The aim was to find the biaxial strain in the (110) plane that brings the volume per atom of Ni3Si (Cu3Au type) to 10.25 Å³, within 0.03 Å³. I calculated it with LDA in VASP. I can only run the calculation at the following settings: -2, -1, 0, +1 and +2 %.

The first run, at −1 %, gives 10.00 Å³. The current value is too low. From physics, stretching a crystal usually gives it more volume. The next setting is therefore 0 %, and there the value is 10.12 Å³. Drawing a straight line through the last two points puts the target at about +1.1 %. At +1 %, the closest available setting, the result is 10.25 Å³. With 10.25 Å³ at +1 %, the target is met after three runs.

All runs are collected in the following table in the order in which they were carried out.

| strain (%) | volume per atom (Å³) |
|---|---|
| −1 | 10.00 |
| 0 | 10.12 |
| 1 | 10.25 |